At which biaxial strain in the (110) plane does the mean nearest-neighbour distance of YInF6 (P4/mmm) reach 2.098 Å, to within 0.001 Å? Calculations with PBEsol in SIESTA can answer that. The search is confined to -1.5, -0.75, 0, +0.75 and +1.5 %, as these are the only settings at which runs can be made.

At 0 %, the starting point, the result is 2.108 Å. The result so far is too high, and physics points the way: stretching a crystal usually moves its atoms apart. Moving accordingly to -1.5 % gives 2.096 Å.

Since -1.5 % and 0 % bracket the target, -0.75 %, which lies between them, comes next. The result is 2.101 Å. The two neighbouring settings -1.5 % and -0.75 % straddle the target of 2.098 Å, but neither result is close enough to count. The smaller miss belongs to -1.5 %, with 2.096 Å. Joining the two results with a straight line puts the target at about -1.20 %.